For H7C11N (P2_1/c), we vary the pressure until the band gap matches 2.507 eV within 0.006 eV. All runs use non-SCC DFTB+LJ in DFTB+. The crystal structures come from a prior relaxation with HSE06+D3. The available settings are limited to 0, 1, 2 and 4 GPa.

A first run at 0 GPa gives a value of 2.557 eV. The result at the extreme setting exceeds the target, which leaves settings on a single side. Of these, 2 GPa is the next to run, and it returns 2.496 eV. We narrow the range between 0 GPa and 2 GPa with a run at 1 GPa, which yields 2.524 eV. None of the available settings gives a result within the tolerance. The results for the neighbours 1 GPa and 2 GPa enclose the target of 2.507 eV, and 2 GPa lies nearest with 2.496 eV. Interpolating linearly between them gives roughly 1.6 GPa for the target.

The table below lists all runs described above in the order in which we performed them.

| pressure (GPa) | band gap (eV) |
|---|---|
| 0 | 2.557 |
| 2 | 2.496 |
| 1 | 2.524 |